Among 12 crystals of three elements, one with a mean nearest-neighbour distance of 2.66 Å, within 0.02 Å, was sought. Each candidate was calculated in turn with PET-OMat-S in UPET 0.3.1.

Known values of mean atomic mass for the candidates are listed below.

| candidate | structure | mean atomic mass (u) |
|---|---|---|
| B3AsN4 | P-43m | 20 |
| CaNi2Si | P6_3/mmc | 46 |
| CaAl2Si2 | P-3m1 | 30 |
| SiGe4C3 | P-43m | 44 |
| In2CuO4 | I4/mmm | 51 |
| MnAlCo2 | Pm-3m | 50 |
| MnNi2Sb | P4/mmm | 74 |
| AlCu2Sn3 | Fmm2 | 85 |
| SrRuO3 | I4/mcm | 47 |
| CoCu2Ag | Pmm2 | 73 |
| Cs2PdC2 | P-3m1 | 79 |
| NiPtMo | Imm2 | 117 |

The choice of the next candidate was guided by earlier results for crystals of three elements: in these, a higher mean atomic mass was mostly found together with a larger mean nearest-neighbour distance. SrRuO3 was taken as the first candidate. Its mean nearest-neighbour distance was 2.11 Å. The result was below the target, and the next candidate was chosen with a higher mean atomic mass. This was Cs2PdC2 (79 u), which gave 2.26 Å. The value fell short of the target, so the search moved to a higher mean atomic mass, taking NiPtMo (117 u). It gave 2.65 Å. This crystal met the target of 2.66 Å and was therefore the one sought.